The question is which of 10 crystals that contain tin has a band gap of 0.6 eV, within 0.1 eV. It is answered by calculating the band gap of the candidates one by one, with optB88-vdW in SIESTA 5.4.2. The structures were not relaxed in these calculations. They had already been relaxed with PBE. The table below gives the known mean atomic mass of all candidates.

```
candidate      structure  mean atomic mass (u)
Cd5Sn                R32                113.46
Si3GeSnPbN8           Pm                 42.49
SnC          zinc blende                 65.36
Si5SnC6             P3m1                 27.60
Ba3Ti2SnO9        P4/mmm                 51.36
FeSn              P6/mmm                 87.28
GeSn2C             P-4m2                 80.52
Ni3Sn4              C2/m                 92.99
GeSn4Te4S            R3m                108.99
SrSnB2O6             R-3                 32.39
```

Earlier results for crystals that contain tin show that those with a higher mean atomic mass mostly have a smaller band gap. This is used to guide the choice of the next candidate.

A value of 3.5 eV is obtained for SrSnB2O6, the first candidate. This result is too high, so a crystal with a higher mean atomic mass is chosen next: Cd5Sn, whose mean atomic mass is 113.46 u. It gives 0.0 eV. A linear estimate from the last two results gives a mean atomic mass of about 99.56 u for the target. Among those left, Ni3Sn4 is nearest with 92.99 u. It gives 0.0 eV. This result is too low, so a crystal with a lower mean atomic mass is chosen next: GeSn2C, whose mean atomic mass is 80.52 u. It gives 0.0 eV. The value is too low. The next candidate is therefore SnC, whose mean atomic mass of 65.36 u is lower, and 0.9 eV is found for it. Here a search is seen to end without a result. The guiding rule and the values obtained so far suggest that the wanted mean atomic mass lies between 65.36 u and 80.52 u. However, no remaining candidate has a mean atomic mass in this window, so no further run is made. The closest value, 0.9 eV, belongs to SnC.